Target: a mean nearest-neighbour distance of 1.915 Å, within 0.030 Å, among 10 crystals that contain germanium. Candidates were calculated one by one with PET-OMAD-S in UPET 0.3.1. Each candidate's mean atomic mass, already known, is given below.

```
candidate	mean atomic mass (u)
MgGeN2 (P3m1)	31.2
SiGeSe2S2 (C2)	53.8
Si2GeSb4 (P2_1/m)	88.0
YCr6Ge6 (P6/mmm)	64.4
Ge3Sn3TeSe3S2 (Amm2)	83.6
ZrSi3Ge2C2 (R3m)	43.1
Cu8SiGe3 (I4mm)	62.9
TiMoGe2 (P-6m2)	72.3
ZnBeGeSnP4 (I-4)	48.7
Si6GeSn2PbC6 (Pm)	47.4
```

Earlier results for crystals that contain germanium suggest that the mean nearest-neighbour distance is mostly larger where the mean atomic mass is higher, and the search uses this as a guide.

1. Starting with Cu8SiGe3, we obtain 2.412 Å.
2. The result is above the target, so we moved to MgGeN2, whose mean atomic mass is lower at 31.2 u. It gives 1.876 Å.
3. The value is too low, so the next candidate, ZrSi3Ge2C2, has a higher mean atomic mass (43.1 u). It yields 2.126 Å.

The closest result was 1.876 Å, obtained for MgGeN2. That is not close enough, as the results and the guiding rule indicate a mean atomic mass between 31.2 u and 43.1 u, and no candidate left untried lies in that range. The search therefore closes without a result.